### Finding the biaxial strain in the (001) plane that gives La2Hg3Pt3 (Amm2) a set mean nearest-neighbour distance

Goal: a mean nearest-neighbour distance of 2.8581 Å ± 0.0020 Å for La2Hg3Pt3 (Amm2), by varying the biaxial strain in the (001) plane. Calculations: PBEsol, CP2K. The available settings are -2.4, -1.6, -0.8 and 0 %, and no others.

At 0 %: 2.8890 Å. Because stretching a crystal usually moves its atoms apart, a value that is too high calls for -1.6 %. Result: 2.8568 Å. The result is close enough to 2.8581 Å, so the search is complete after two runs.